To pin down the strain along [1-100] under uniaxial stress at which YSc4N5 (R-3m) had a density of 4.68 g/cm³, within 0.01 g/cm³, a series of MACE-MPA-0 runs was made in MACE. Only a fixed set of settings was available for the simulations: -2, -1, 0, +1 and +2 %.

The search began at 0 %, which gave 4.62 g/cm³.

The value so far was too low. Since stretching a crystal usually lowers its density, the next run used -1 %, which gave 4.65 g/cm³.

According to a linear estimate from the last two points, the target lay at about -2.0 %. The run at -2 %, the nearest setting, gave 4.68 g/cm³.

That was close enough to 4.68 g/cm³, and the search ended after three runs.